## Finding the biaxial strain in the (11-20) plane that gives SiGe (wurtzite) a chosen volume per atom

To find the biaxial strain in the (11-20) plane at which SiGe (wurtzite) has a volume per atom of 21.53 Å³ within 0.09 Å³, runs at several settings are calculated with LAK in VASP 6.6.1. Calculations are available only at -2.4, -1.2, 0, +1.2 and +2.4 %.

The first run, at 0 %, gives 21.98 Å³. The value found up to this point is too high. Stretching a crystal usually gives it more volume, so the search moves to -2.4 %, where the result is 21.15 Å³.

Drawing a straight line through the last two results puts the target near -1.3 %. The run is made at -1.2 %, the nearest available setting, and gives 21.55 Å³. The result is within the tolerance, and with that the search is complete after three runs.